For 13 crystals of two elements, the mean nearest-neighbour distance is not yet known. The crystal that reaches 3.2612 Å, within 0.0500 Å, is located by calculating the candidates successively with revPBE in the unnamed plane-wave code. The candidates, together with their known mean atomic mass, are as follows:

| candidate | mean atomic mass (u) |
|---|---|
| ZnPb3 (P6_3/mmc) | 171.7 |
| HfO2 (fluorite) | 70.2 |
| HfO2 (rutile) | 70.2 |
| NbO2 (rutile) | 41.6 |
| WO2 (rutile) | 71.9 |
| HfO2 (P4_2/nmc) | 70.2 |
| CaSe (rock salt) | 59.5 |
| CoRu (R-3m) | 80.0 |
| TiO2 (P4_2/mnm) | 26.6 |
| MoO2 (rutile) | 42.6 |
| CoPd (R-3m) | 82.7 |
| InSn (CsCl type) | 116.8 |
| HfO2 (Pbca) | 70.2 |

Within crystals of two elements, earlier calculations show that a larger mean nearest-neighbour distance mostly accompanies a higher mean atomic mass. Candidates are chosen with this in mind.

The search begins with NbO2. Its mean nearest-neighbour distance is calculated to be 2.0407 Å.

A higher mean atomic mass is called for, as the last value was too low. For InSn (CsCl type), with a mean atomic mass of 116.8 u, the calculation gives 3.3363 Å.

This is too high, so a crystal with a lower mean atomic mass is taken next: CoPd, whose mean atomic mass is 82.7 u. It gives 2.6659 Å.

The search ends without a match. From the results so far and the rule that guided the search, the wanted crystal should have a mean atomic mass between 82.7 u and 116.8 u. None of the untried candidates falls in that range. The closest result was that of InSn (CsCl type), at 3.3363 Å.